**Selecting one of the crystals that contain molybdenum by its mean nearest-neighbour distance**

Among 13 crystals that contain molybdenum, I looked for one with a mean nearest-neighbour distance of 2.625 Å (within 0.030 Å), calculating candidates one by one with WC in Quantum ESPRESSO. Each candidate's mean atomic mass, which was available beforehand, is given below.

```
candidate     structure  mean atomic mass (u)
AlMo3              Immm                    79
MoC             WC type                    54
Li2MoGeO6           R-3                    28
NbMoSi4          P4/mmm                    50
ZrMo2       cubic Laves                    94
Al2MoO6        P4_2/mnm                    27
AlFe2Mo         Heusler                    59
TaNbMo2C2          P3m1                    82
CoMoSi     half-Heusler                    61
MoN             WC type                    55
TaMo               Cmmm                   138
AlMo2          fluorite                    73
In2MoO6        P4_2/mnm                    47
```

For crystals that contain molybdenum, previous results indicate that the mean atomic mass and the mean nearest-neighbour distance tend to rise together: where the mean atomic mass is higher, the mean nearest-neighbour distance is mostly larger as well. This informs the order of candidates. The first candidate is TaMo, with a calculated mean nearest-neighbour distance of 2.741 Å. The value is too high. Moving to a lower mean atomic mass, the next candidate was ZrMo2, with 94 u, and it gave 2.820 Å. The rule of thumb failed for ZrMo2, whose result lies further from the target. Clearly the mean atomic mass is not the only influence. Since the result is above the target, I chose a crystal with a lower mean atomic mass, namely AlMo3 (79 u), which gave 2.644 Å. With this result, the crystal sought has been found, after three runs.